Which of 9 crystals of two elements has an effective electron mass of 0.48 mₑ, within 0.01 mₑ? We calculate the effective electron mass for one candidate at a time with PBE in FLEUR MaX-R8.1. All calculations start from structures that had already been relaxed with PBEsol.

From earlier calculations, we have the following values of band gap for the candidates.

| candidate | band gap (eV) |
|---|---|
| CsF (rock salt) | 5.57 |
| GaN (wurtzite) | 1.95 |
| Na2S (antifluorite) | 2.54 |
| KF (rock salt) | 6.29 |
| SiC (zinc blende) | 1.36 |
| KCl (rock salt) | 5.26 |
| HfO2 (rutile) | 4.00 |
| RbF (rock salt) | 5.78 |
| K3Bi (Fm-3m) | 0.30 |

For crystals of two elements, a larger band gap has mostly gone along with a larger effective electron mass in earlier results. That trend guides which candidate to try.

The first candidate is CsF, with an effective electron mass of 0.41 mₑ.

The value falls short, so we move to KF, with a larger band gap of 6.29 eV, and obtain 0.54 mₑ.

From a linear estimate based on the last two results, the target lies at a band gap of about 5.96 eV. Among those left, RbF is nearest (5.78 eV) and gives 0.47 mₑ.

It therefore matches the target of 0.48 mₑ, and the search is complete.